Problem: which of 10 crystals of space group Fm-3m that contain platinum has a mean nearest-neighbour distance of 2.546 Å, within 0.020 Å? The mean nearest-neighbour distance is calculated for one candidate at a time with PBE in GPAW. We start from the mean atomic mass, which is known for all candidates:

| candidate | mean atomic mass (u) |
|---|---|
| FeNi6Pt | 75.4 |
| Na2PtI6 | 111.4 |
| Cs2PtI6 | 135.8 |
| Cu3Pt | 96.4 |
| Rb2PtI6 | 125.3 |
| LiPt7 | 171.6 |
| K2PtH6 | 31.0 |
| Cu6AuPt | 96.7 |
| K2PtI6 | 115.0 |
| Li3Pt | 54.0 |

Among crystals of space group Fm-3m that contain platinum, earlier results show that the mean nearest-neighbour distance is mostly larger where the mean atomic mass is higher. This rule guides the search. The first candidate is K2PtH6, whose mean nearest-neighbour distance comes out as 1.931 Å. As the value falls short of the target, the next candidate should have a higher mean atomic mass. This is Na2PtI6, at 111.4 u, which gives 2.984 Å. A straight line through the last two results puts the target at a mean atomic mass of about 78.0 u. Of the remaining candidates, FeNi6Pt (75.4 u) comes nearest and gives 2.550 Å. Since this crystal meets the target, the search is complete after three runs.